### A crystal with a specified electron affinity from among films with (11-20) faces that contain germanium

To find a crystal among 10 films with (11-20) faces that contain germanium with an electron affinity of 2.837 eV (within 0.060 eV), candidates were calculated one after another at the PBE level using CP2K. From earlier calculations, the band gap is available for all candidates. These values are listed below.

```
candidate,crystal structure,film,band gap (eV)
Li2MgGe2Sn(11-20),R3m,4.5 Å,0.420
SiGe2Sn3(11-20),P3m1,"8.6 Å, H-capped",0.701
SiGe6C(11-20),P3m1,3.9 Å,0.513
SnGeSiC(11-20),P3m1,7.5 Å,0.176
Si3Ge2C(11-20),P3m1,3.6 Å,0.549
Si2GeC(11-20),P3m1,7.1 Å,0.385
RbKGeF6(11-20),P3m1,5.9 Å,5.350
SiGe(11-20),wurtzite,"5.9 Å, H-capped",2.304
GePb3C2(11-20),P3m1,4.0 Å,0.501
ZnGeN2(11-20),R3m,4.8 Å,0.527
```

In earlier results for films with (11-20) faces that contain germanium, crystals with a larger band gap mostly had a smaller electron affinity, which guides the selection here.

1. Calculated first, Si3Ge2C(11-20) has an electron affinity of 4.193 eV.
2. With the result above the target, we turned to SiGe(11-20), whose band gap of 2.304 eV is larger, and found 2.873 eV.

Since this lies within the tolerance, this crystal is the one that was looked for, and two runs were needed in all.